# Matching a set electron affinity: survey of films that contain antimony

We require a crystal, from 12 films that contain antimony, whose electron affinity is 3.886 eV (tolerance 0.030 eV). Each candidate is calculated in turn with GPAW 26.7.0 with local orbitals at the PBEsol level.

The band gap of each candidate is known from earlier calculations and is listed below.

| candidate | crystal structure | film | band gap (eV) |
|---|---|---|---|
| Zn2Si2BiSb2As(11-20) | – | 8 Å, Bi at the surface | 0.158 |
| ZnSiSbAs(11-20) | – | 8 Å, As at the surface | 0.317 |
| Al3Sb2P(100) | Imm2 | 8.4 Å | 0.892 |
| LiSbTe2(100) | P-42_1m | 14.6 Å | 0.567 |
| In3Sb2As(010) | Imm2 | 20.3 Å | 0.176 |
| BiSbTe4(010) | C2/m | 4.6 Å | 0.399 |
| AlInSbAs(11-20) | P3m1 | 8.6 Å | 1.220 |
| Zn2Si2Sb2AsP(11-20) | – | 8 Å, P at the surface | 0.398 |
| Ga2SbAs(11-20) | R3m | 8.3 Å | 0.804 |
| Ga3InSbAs3(010) | Cm | 8.3 Å | 0.962 |
| Bi2Sb2Te5Se(010) | Cm | 8.6 Å | 0.363 |
| Ge2BiSbTe5(010) | Cm | 12.1 Å | 0.516 |

Earlier results for films that contain antimony show that those with a larger band gap mostly have a smaller electron affinity. This guides the choice of candidates.

1. Starting with Bi2Sb2Te5Se(010), the electron affinity comes out at 4.127 eV.
2. Since the value is too high, the search moves to a larger band gap and takes LiSbTe2(100) (0.567 eV), which yields 4.261 eV.
3. LiSbTe2(100) departs from the rule of thumb, its result lying further from the target, so the band gap alone is an imperfect guide. Being too high, this points towards a larger band gap. The candidate Ga3InSbAs3(010), with a band gap of 0.962 eV, gives 3.867 eV.

That matches the target of 3.886 eV, so this is the crystal being looked for.